The search covers 14 crystals that contain zinc, with the goal of a mean nearest-neighbour distance of 2.514 Å within 0.040 Å. One candidate at a time is calculated with PBEsol, run in VASP.

The table below gives the known mean atomic mass of every candidate.

```
candidate        structure  mean atomic mass (u)
ZnPb3Se4             Pm-3m                125.36
ZnCdGe4O10            Amm2                 39.27
Zn3Sn2Te4Se             Cm                102.29
ZnPb2SeS2            P-3m1                103.81
Li3Zn               I4/mmm                 21.55
ZnSnSe2               P3m1                 85.51
ZnCdSn6Te8          I4/mmm                119.43
LiMgMn3ZnO8            R3m                 27.82
Nd2TiZnO6           P4/mmm                 49.77
Mg4ZnCdTe6              Cm                 86.72
Mg2ZnCd2CuO6            Cm                 41.53
TaZn2          cubic Laves                103.90
Mg3Zn2BeCd2S8         Cmm2                 43.37
Zn3Ga3SbAs2S3           Cm                 64.42
```

Previous work on crystals that contain zinc indicates that a higher mean atomic mass usually accompanies a larger mean nearest-neighbour distance. This relation helps decide which candidate to try next.

We begin with ZnPb2SeS2, for which the calculation gives 2.789 Å. The value is above the target. The next candidate therefore has a lower mean atomic mass: ZnSnSe2, at 85.51 u, gives 2.539 Å. That value is close enough to the target of 2.514 Å, so this crystal is the one sought.